**Selection from crystals that contain aluminium by volume per atom**

Among 9 crystals that contain aluminium, a crystal with a volume per atom of 13.44 Å³, within 0.40 Å³, is sought. Each candidate is calculated in turn with RPBE using SIESTA. The table below gives the known mean atomic mass of each candidate.

\begin{tabular}{lrr}
\hline
candidate & structure & mean atomic mass (u) \\
\hline
Ba2TaAlO6 & Fm-3m & 57.9 \\
Sc2AlInO6 & R3 & 32.8 \\
ScAlGaN3 & Imm2 & 30.6 \\
Al4CoPt & I422 & 60.3 \\
MgAlInS4 & Imma & 42.0 \\
Al2Co & CdI2 type & 37.6 \\
La2AlBiO6 & P-6m2 & 61.0 \\
AlGaO3 & R32 & 28.9 \\
Al2SbP & R-3m & 51.7 \\
\hline
\end{tabular}

Among crystals that contain aluminium, those with a higher mean atomic mass have mostly had a larger volume per atom in earlier results, and the search uses this as a guide.

The calculation for Al2SbP, chosen first, gives a volume per atom of 20.31 Å³. This is above the target, so the next candidate has a lower mean atomic mass: AlGaO3, with a mean atomic mass of 28.9 u. It gives 9.65 Å³. The linear estimate from the last two results is a mean atomic mass of about 37.0 u. Al2Co, with 37.6 u, is the nearest remaining candidate. Its result is 13.22 Å³. This matches the target within the tolerance, so this crystal is the one sought.